### Screening of crystals of space group I-4m2 for mean nearest-neighbour distance

The aim is to find, among 11 crystals of space group I-4m2, one with a mean nearest-neighbour distance of 2.0319 Å to within 0.0300 Å. Candidates are calculated one after another using PBEsol in VASP 6.6.1.

Each candidate's mean atomic mass, known beforehand, is given in the following table.

```
candidate	mean atomic mass (u)
Zn5Se4S	67.48
CoNi2Pt3Si3	93.98
Mg3Hg2Se5	86.90
Y2VPO8	32.31
In3SbAs2	102.68
NbSi2C3	30.85
Si2Ge3Sn	65.46
TiGe	60.25
HfTi2MoN4	53.28
MgZnBiSbN4	59.56
Sc2GeTe4	96.13
```

For crystals of space group I-4m2, earlier results indicate that the mean nearest-neighbour distance is mostly larger where the mean atomic mass is higher. This trend guides the choice.

As a starting point, Mg3Hg2Se5 is calculated, giving a mean nearest-neighbour distance of 2.5976 Å.

The value is above the target. Moving to a lower mean atomic mass, the search turns to HfTi2MoN4 (53.28 u), which gives 2.1115 Å.

Because the last result is too high, Y2VPO8 is chosen next for its lower mean atomic mass, 32.31 u. It yields 1.7410 Å.

The search ended without a match. Based on the results gathered and the rule that guided the search, the wanted crystal was expected to have a mean atomic mass between 32.31 u and 53.28 u, yet none of the untried candidates fell within that range. The closest result was that of HfTi2MoN4, at 2.1115 Å.